This section describes a search among 15 crystals that contain zirconium for a formation energy of −0.6363 eV/atom, with a tolerance of 0.1000 eV/atom. Calculations are performed with SevenNet-0 in SevenNet, one candidate at a time. Below, each candidate is listed with its mean nearest-neighbour distance from earlier calculations.

| candidate | structure | mean nearest-neighbour distance (Å) |
|---|---|---|
| ZrNbN2 | P4/nmm | 2.20 |
| Ba3Zr2HfO9 | Cmmm | 2.28 |
| Zr4Pt3RuSi4 | Pm | 2.58 |
| ZrTiVN3 | I4mm | 2.08 |
| ZrHf2TiS8 | I-42m | 2.48 |
| ZrSnPb2O6 | P4mm | 2.17 |
| ZrNiP2 | P4/nmm | 2.46 |
| Zr3HfO8 | P-42m | 2.08 |
| ZrHfTi2Si8 | Cm | 2.54 |
| Ba2SrZr3O9 | Pmm2 | 2.26 |
| ZrMoCN | R3m | 2.20 |
| SrZrHfPbO6 | R3m | 2.16 |
| Zr2Hf3N5 | C2/m | 2.25 |
| ZrTaSi2Ge2 | C2 | 2.66 |
| ZrHfGe2O6 | R3m | 2.02 |

The choice of candidates is guided by earlier results for crystals that contain zirconium, in which a larger mean nearest-neighbour distance mostly goes with a higher formation energy.

A first calculation is made for Zr2Hf3N5, yielding −1.7607 eV/atom.

The last result falls short of the target. A candidate with a larger mean nearest-neighbour distance is therefore calculated: ZrNiP2 (2.46 Å), which yields −0.9584 eV/atom.

A linear estimate from the last two results places the target near a mean nearest-neighbour distance of 2.54 Å. The closest remaining candidate is ZrHfTi2Si8, at 2.54 Å, which yields −0.6004 eV/atom.

The target is thereby met within the tolerance, and this crystal is taken as the one looked for.